At which share of Te replaced by S does the lattice parameter a of Hf3Te2 (I4/mmm) come to 3.682 Å, to within 0.003 Å? This is answered here by r2SCAN+D3(BJ) calculations using the unnamed plane-wave code. Only the settings 0, 5.56, 10 and 25 % can be used for runs.

At 25 %, a value of 3.613 Å is obtained. The first run was made at an extreme of the available settings, and the value obtained was too low. Only the settings on one side therefore remain, and 5.56 % is taken next. It gives 3.663 Å.

The direction is correct, but a larger step is needed. At 0 %, a value of 3.682 Å is found. The target of 3.682 Å is thus reached within the tolerance, and the search ends here.